The search for a given degree of spin polarisation near the Fermi level among crystals of space group P4/mmm that contain palladium

The aim is to identify which of 12 crystals of space group P4/mmm that contain palladium has a degree of spin polarisation near the Fermi level of 57.3 %, to within 1.0 %. The degree of spin polarisation near the Fermi level is calculated with PBEsol in the unnamed plane-wave code, one candidate at a time.

The following table lists the volume per atom of the candidates, taken from earlier calculations.

| candidate | volume per atom (Å³) |
|---|---|
| Fe4CoPd5 | 13.1 |
| Ni6PdPt | 11.6 |
| Fe2PdRu | 13.0 |
| Fe2CoPd | 12.1 |
| Ni5Pd2Pt | 12.2 |
| CoNi6Pd | 11.0 |
| FePd | 13.2 |
| Fe5Pd4Pt | 13.3 |
| Mn2NiPd | 13.1 |
| Fe5Co4Pd | 11.5 |
| Mn4Co3Pd | 11.9 |
| FePdPt2 | 14.2 |

For crystals of space group P4/mmm that contain palladium, previous results suggest that the volume per atom and the degree of spin polarisation near the Fermi level tend to move in opposite directions: those with a larger volume per atom mostly have a lower degree of spin polarisation near the Fermi level. This serves as a guide in the present search. The search begins with Ni5Pd2Pt, for which the calculation gives 71.8 %. Since the result exceeds the target, the next candidate is chosen with a larger volume per atom. This is Fe4CoPd5, with a volume per atom of 13.1 Å³, and its calculation yields 62.2 %. Linear estimation from the two latest results indicates a volume per atom of about 13.6 Å³. Of those remaining, Fe5Pd4Pt (13.3 Å³) is the nearest, and it gives 52.7 %. The straight line defined by the last two results reaches the target at a volume per atom of approximately 13.2 Å³. The next calculation is therefore made for FePd, whose volume per atom of 13.2 Å³ is closest, and gives 57.0 %. With this result, the crystal sought has been found, the target of 57.3 % having been met after four runs.